Question: at which share of Hf replaced by Nb does the density of HfC (rock salt) reach 12.83 g/cm³, within 0.30 g/cm³? We answer this with PBEsol calculations in VASP. The list of possible settings is fixed: 0, 25, 50, 75 and 100 %. Runs at other settings are not possible.

Starting point: 25 %. This gives 11.83 g/cm³. This is too low. One run does not show which way to go, so we try 50 % next. It gives 10.61 g/cm³. The last two runs suggest, by a straight line, a setting of about 5 %. The closest we can use is 0 %. It gives 12.96 g/cm³. The result falls within the tolerance. The search is done, with three runs in total.